Among 9 crystals of space group I4/mmm that contain molybdenum, the one with a Fermi velocity of 5.053 ×10⁵ m/s, within 0.200 ×10⁵ m/s, was sought. The Fermi velocity was calculated for one candidate at a time with PBEsol in Quantum ESPRESSO. The following table gives the mean nearest-neighbour distance of the candidates, taken from earlier calculations.

| candidate | mean nearest-neighbour distance (Å) |
|---|---|
| AlMo2 | 2.660 |
| Al3Mo | 2.670 |
| TiMo2 | 2.676 |
| TiAl2Mo | 2.718 |
| Re3Mo | 2.755 |
| MoGe2 | 2.666 |
| Nb2Mo | 2.756 |
| Al2Mo | 2.669 |
| TaMo2 | 2.727 |

The selection was guided by earlier results for crystals of space group I4/mmm that contain molybdenum, in which a larger mean nearest-neighbour distance is mostly accompanied by a higher Fermi velocity.

1. A value of 7.949 ×10⁵ m/s was obtained for the first candidate, TaMo2.
2. Too high a result led to the choice of a crystal with a smaller mean nearest-neighbour distance, namely AlMo2 (2.660 Å), which yielded 3.363 ×10⁵ m/s.
3. According to a linear estimate, a mean nearest-neighbour distance of about 2.685 Å is required. The nearest candidate left is TiMo2, at 2.676 Å, which gave 5.046 ×10⁵ m/s.

This crystal was therefore identified as the one sought, after three runs.